# A target change in volume per atom among point defects in crystals that contain arsenic

This search goes through 8 point defects in crystals that contain arsenic to find one with a change in volume per atom of 2.589 %, within 0.100 %. Candidates are calculated one by one with PBEsol, using the unnamed plane-wave code.

The following table gives the distance to the site's neighbours of the candidates, taken from earlier calculations.

```
candidate	crystal structure	defect	mean distance to neighbours (Å)
Al3InAs3P	Pm	Zn-doped, cell of 32 atoms	2.4212
Al2SbAs	R3m	Zn-doped, cell of 32 atoms	2.5160
Cu3AsSe4	I-42m	Te-doped, cell of 32 atoms	2.5406
InAs	zinc blende	Re-doped, cell of 32 atoms	2.3830
BaRu2As2	I4/mmm	3.85% Si	2.3345
AlInAs2	I-42d	25% Pb	2.7864
Ga2SbAs	P-4m2	6.25% Sn, +2.4% biaxial strain in the (001) plane	2.6012
Ga4SbAsP2	R3m	Te-doped, cell of 32 atoms	2.6825
```

The choice is guided by earlier results for point defects in crystals that contain arsenic. In these, the crystals with a larger distance to the site's neighbours mostly also have a larger change in volume per atom. The first calculation is for BaRu2As2 with 3.85% Si and gives −0.281 %. The value is short of the target, so a crystal with a larger distance to the site's neighbours comes next. For Ga2SbAs with 6.25% Sn, with 2.6012 Å, the result is 0.287 %. To raise the result, we choose a larger distance to the site's neighbours. The candidate AlInAs2 with 25% Pb (2.7864 Å) gives 2.558 %. No further crystals need to be checked, because this result is within the tolerance. This crystal is the one that was looked for.